## Finding the share of S replaced by Se that gives ZrWS2 (Pmm2) a chosen lattice parameter b

Using PET-OMat-S in UPET, we look for the share of S replaced by Se that brings the lattice parameter b of ZrWS2 (Pmm2) to 3.3851 Å, within 0.0020 Å. We restrict the search to 0, 6.25, 12.5 and 25 %, since these are the only settings at which a run is possible.

We begin at 25 %, which gives 3.4287 Å.

Our first choice is the setting at one end of the range, and the result is too high. Only one side is left to search. We continue with 6.25 %, which gives 3.3999 Å.

That brings us closer without reaching the target. We go further, to 0 %, which gives 3.3855 Å.

With this value inside the tolerance, the search is complete after three runs.

The table below lists every run described above, in the order in which we made them.

\begin{tabular}{lr}
\hline
share replaced (\%) & b (Å) \\
\hline
25 & 3.4287 \\
6.25 & 3.3999 \\
0 & 3.3855 \\
\hline
\end{tabular}